Task: among 12 crystals that contain hafnium, find one with a formation energy of -1.6005 eV/atom, within 0.0900 eV/atom. Each candidate is calculated in turn with PBE in VASP 6.6.1.

The mean atomic mass of each candidate is already known:

\begin{tabular}{lr}
\hline
candidate & mean atomic mass (u) \\
\hline
HfTi4CN4 (R3m) & 43.80 \\
MgHfCu2O4 (P-6m2) & 49.24 \\
ZrHfTi2N4 (R3m) & 52.68 \\
HfWO4 (C2/m) & 71.05 \\
HfAl (P4/mmm) & 102.74 \\
BaMgZrHfO6 (Pmmm) & 52.73 \\
HfAl2 (P6\_3/mmc) & 77.48 \\
HfMoN2 (P3m1) & 75.61 \\
Hf3Mn2Ga3 (P6\_3/mcm) & 106.81 \\
Sr2Hf2Pb2As (Cc) & 145.93 \\
Zr3HfSi8 (Amm2) & 56.40 \\
Hf3C2 (R3m) & 111.90 \\
\hline
\end{tabular}

For crystals that contain hafnium, those with a higher mean atomic mass mostly have a higher formation energy. This guides the choice. We begin with Sr2Hf2Pb2As and get -0.4010 eV/atom. That is too high. So a crystal with a lower mean atomic mass is next: HfAl, with 102.74 u. It gives -0.3498 eV/atom. The rule of thumb did not hold for HfAl. Its result moved away from the target. The mean atomic mass is not all that counts. The search goes on. Since the value was too high, the next candidate had a lower mean atomic mass. This was Zr3HfSi8, with a mean atomic mass of 56.40 u, and it gave -0.6388 eV/atom. The value is too high. A lower mean atomic mass should help, so we try HfTi4CN4 (43.80 u). It gives -1.5657 eV/atom. So this is the crystal we wanted. It meets -1.6005 eV/atom.